This section looks for the pressure that brings the volume per atom of RuMo2Si6 (P-3m1) to 15.162 Å³ within 0.020 Å³. Each run is a PBEsol calculation in VASP. The available settings are 0, 1.5, 3 and 6 GPa. Nothing in between can be computed.

Our starting point is 3 GPa, with a result of 14.900 Å³.

A value that is too low has to be corrected, and because pressure lowers the volume per atom, the correction means going to 0 GPa. That run gives 15.153 Å³.

This is within the tolerance of the target, so the search stops here.